Calculations with PBEsol in the unnamed plane-wave code were run to find the strain along [11-20] under uniaxial stress that brings the volume per atom of MgHfIn2O6 (P-3m1) to 12.70 Å³, within 0.01 Å³. For this search, the permitted settings are 0, +0.75, +1.5 and +2.25 % and no others.

The search begins at 0 %, which gives 12.61 Å³. Because stretching a crystal usually gives it more volume, a value that is too low calls for a move toward +1.5 %. The run there gives 12.67 Å³. Drawing a straight line through the last two results puts the target near +2.25 %, so the next run is at +2.25 %. It gives 12.70 Å³. That is close enough to 12.70 Å³, so the search stops after three runs.